### Choosing the biaxial strain in its plane that gives WMo2S6 (single layer) a wanted electron affinity

The question is at which biaxial strain in its plane the electron affinity of WMo2S6 (single layer) reaches 4.3 eV, within 0.1 eV. Calculations with TPSS in VASP answer it. The crystal structures had been relaxed beforehand with a different method, PBE. We can run calculations at the following settings only: 0, +1.2, +2.4 and +3.6 %.

The first run is at +2.4 %. It gives 4.7 eV. The value so far is too high. The direction of change is not yet known. A run at +3.6 % is made to find it. It gives 4.8 eV.

The direction was wrong. The next run goes the other way, to +1.2 %. It gives 4.5 eV. A linear estimate from the last two runs puts the target near -0.4 %. The closest setting that can be used is 0 %. The run there gives 4.3 eV. This value is close enough to 4.3 eV. The search ends after four runs.